For HfGeO4 (Cmmm), the biaxial strain in the (001) plane is changed until the mean nearest-neighbour distance comes to 1.943 Å, within 0.002 Å. Method: LDA. Program: SIESTA. Runs are available only at -1, 0, +1 and +2 %.

The search starts at 0 %. The result is 1.934 Å. So far the value is too low. The search moves to +2 % because stretching a crystal usually moves its atoms apart. Result: 1.955 Å. By a straight line through the last two results, the target lies near +0.9 %. So the next run is at +1 %. It gives 1.944 Å. This meets the target. At +1 % the value is 1.944 Å. The search took three runs.